Calculations with PBE in VASP are used to find the biaxial strain in the (010) plane at which the strain normal to the plane of WMo7N8 (Cm) equals 2.268 % to within 0.300 %. No settings other than -3, -1.5, +1.5 and +3 % can be run.

The initial calculation is made at +1.5 % and returns -1.024 %. The result so far is too low, and a crystal that is stretched in a plane usually gets thinner across it. On that basis the search continues with -1.5 %, which returns 1.220 %. A straight line through the two latest points meets the target near -2.9 %, so -3 % is chosen. Result: 2.841 %. No available setting meets the target. Settings -3 % and -1.5 % are adjacent and bracket 2.268 %, yet both miss it by more than the tolerance. Closest result: -3 %, with 2.841 %. A straight line between the two results crosses the target near -2.5 %.